# Strain along [100] under uniaxial stress as a control on the volume per atom of NaCd (Pmmn)

We want the volume per atom of NaCd (Pmmn) at 24.20 Å³, within 0.04 Å³. Calculations with PBEsol in VASP 6.6.1 tell us which strain along [100] under uniaxial stress achieves this. We treat the settings as a discrete list: -2.4, -1.2, 0, +1.2 and +2.4 %. A run at any value outside this list is not possible.

Our first setting is +1.2 %. It gives 24.29 Å³. The last value is too high, and stretching a crystal usually gives it more volume. So we step to 0 %, where the calculation returns 24.09 Å³. We find no setting within the tolerance. The results for 0 % and +1.2 % enclose the target, 24.20 Å³, and +1.2 % lies closest at 24.29 Å³. Drawing a straight line between the two, we estimate the target at about +0.7 %.